Which biaxial strain in the (0001) plane brings the density of Pd2Si (P-62m) to 9.773 g/cm³, within 0.005 g/cm³? Calculations with LDA, done in VASP 6.6.1, settle this. Only the settings -3, -2, -1 and 0 % can be computed.

Start at -2 %. The run gives 9.843 g/cm³. The value is too high. We know that stretching a crystal usually lowers its density. So we move to -1 %. The result is 9.806 g/cm³.

A straight line through the last two runs reaches the target at about -0.1 %. The nearest available setting is 0 %. It gives 9.775 g/cm³. This matches 9.773 g/cm³ within the tolerance. The search stops after three runs.